Which of these 11 crystals of space group I-4m2 comes to a minimum direct gap of 6.74 eV within 0.06 eV? Candidates are taken one at a time, with PBE+D3(BJ) calculations in GPAW 26.7.0. The geometries used here come from an earlier relaxation with PBEsol. The mean atomic mass is available for all the candidates, as follows.

| candidate | mean atomic mass (u) |
|---|---|
| AlGa2Sb2P | 73.5 |
| AlIn2Sb2P | 88.5 |
| AlIn2Sb3 | 103.7 |
| Si2SnC3 | 35.2 |
| Al2InAsP2 | 50.9 |
| AlGa2Sb3 | 88.6 |
| Ga2InAs2P | 72.5 |
| AlB2Sb3 | 69.0 |
| SiO2 | 20.0 |
| Ga2InP3 | 57.9 |
| GaIn2P3 | 65.4 |

The choice is steered by earlier results for crystals of space group I-4m2, in which mean atomic mass and minimum direct gap mostly move in opposite directions, a higher mean atomic mass going with a smaller minimum direct gap.

First up is Ga2InP3, which gives 1.29 eV. As the result is below the target, the next candidate should have a lower mean atomic mass. SiO2, at 20.0 u, comes out at 6.71 eV. This is the crystal we were looking for, so the search stops here.